Goal: which of 10 crystals that contain manganese has a net spin moment per atom of 0.79 μB, within 0.03 μB? Net spin moment per atom calculated one candidate at a time, with PBE in VASP 6.6.1. Each candidate already has a calculated density of states near the Fermi level. The values are below.

| candidate | structure | DOS within 0.2 eV of the Fermi level (states/eV per atom) |
|---|---|---|
| MnCoTeSe | P3m1 | 0.90 |
| Zr3Mn3Sn2 | P-6m2 | 0.95 |
| MnAl3Ni4 | Im-3m | 0.56 |
| LaMnCo | Imma | 0.88 |
| MnFeB2 | Amm2 | 0.54 |
| CsYMn2O6 | P-6m2 | 0.13 |
| MnFe2Ni | P4mm | 1.26 |
| MnCrTe2 | P-3m1 | 0.62 |
| MnFe2CoB2 | Cm | 0.74 |
| YMnSi | P4/nmm | 0.74 |

Earlier results on crystals that contain manganese: density of states near the Fermi level and net spin moment per atom mostly rise together. A higher density of states near the Fermi level usually means a larger net spin moment per atom. This guides which candidate to try.

Started with MnCrTe2. Got 1.90 μB. The value is too high. With a lower density of states near the Fermi level of 0.13 states/eV per atom, CsYMn2O6 is next and gives 0.59 μB. Under target, so higher density of states near the Fermi level next. Candidate MnFeB2, density of states near the Fermi level 0.54 states/eV per atom. Result: 0.80 μB. This is the one. We stop here.